# Finding the biaxial strain in the (0001) plane that gives Y2Sc3Al2N7 (R3m) a chosen density

The question here is at which biaxial strain in the (0001) plane the density of Y2Sc3Al2N7 (R3m) reaches 4.839 g/cm³, within 0.008 g/cm³. We answer it with PBEsol calculations in VASP. The settings we can run are -0.5, 0, +0.5 and +1 %, and those are the only ones available to us.

We begin at 0 %, which gives 4.900 g/cm³. The value so far is too high. We know that stretching a crystal usually lowers its density, so the next setting should be on the side this points to. That is +0.5 %, and it gives 4.862 g/cm³. Putting a straight line through the last two results puts the target at roughly +0.80 %. The closest setting is +1 %, and there we get 4.824 g/cm³. We end up with +0.5 % and +1 %, two neighbouring settings whose results bracket 4.839 g/cm³ without either falling within the tolerance. The closer one is +1 %, at 4.824 g/cm³. A straight line between them crosses the target at about +0.80 %.